Matching a set volume per atom within crystals of space group Pm

The task is to find, among 10 crystals of space group Pm, the one with a volume per atom of 25.06 Å³ within 0.80 Å³. Calculations with r2SCAN in VASP 6.6.1 treat the candidates one by one. The candidates and their known mean atomic masses are as follows.

| candidate | mean atomic mass (u) |
|---|---|
| AlIn7Sb7As | 109.9 |
| CsRbGe2Cl6 | 57.6 |
| TiPtIr2Si4 | 92.5 |
| Co6Ni2Si3Ge | 52.3 |
| Hf2VNiSi4 | 72.4 |
| Ta2NbPC2 | 85.0 |
| Zn2Hg2Se3S | 100.1 |
| LaLu2YO6 | 67.4 |
| HfTiRu2N2 | 76.1 |
| GaIn2Sb3 | 110.8 |

In earlier results for crystals of space group Pm, the volume per atom is mostly larger when the mean atomic mass is higher. The candidates are chosen with this in mind.

The first candidate is HfTiRu2N2. Its volume per atom is 12.41 Å³. That is too low, so the next candidate has a higher mean atomic mass: Zn2Hg2Se3S, with a mean atomic mass of 100.1 u. It gives 25.18 Å³. With this match, the search concludes after two runs.